Selecting a crystal by its band gap from among crystals that contain bromine

The task is to find, among 10 crystals that contain bromine, a crystal with a band gap of 1.00 eV, within 0.07 eV. Candidates are calculated one after another with LDA in SIESTA. The calculations use structures that had previously been relaxed with rVV10. The table below lists the candidates together with their mean atomic mass, which is already known.

\begin{tabular}{lr}
\hline
candidate & mean atomic mass (u) \\
\hline
RuPBr (P-6m2) & 71 \\
MnNiBr2Cl2 (C2/m) & 57 \\
GaNiS2Br2 (Pmm2) & 59 \\
CdSnBr4 (P4/nmm) & 92 \\
SrSnBr4 (P4/nmm) & 88 \\
GeSnBr4 (P4/nmm) & 85 \\
SnPbBr4 (P4/nmm) & 108 \\
Mg2FeBr5Cl (P3m1) & 60 \\
GePbI2Br2 (P2/m) & 116 \\
FeNi2Br5Cl (P3m1) & 68 \\
\hline
\end{tabular}

Earlier results for crystals that contain bromine show that those with a higher mean atomic mass mostly have a larger band gap. This guides the choice of the next candidate. We begin with GePbI2Br2, which gives 1.83 eV. Too high. We move to a lower mean atomic mass and take CdSnBr4, whose mean atomic mass is 92 u. The result is 0.16 eV. According to a straight line through the last two points, the target lies at a mean atomic mass of about 104 u. The remaining candidate closest to this is SnPbBr4 (108 u), giving 1.00 eV. The result falls within the tolerance, and the search among the crystals stops here after three runs.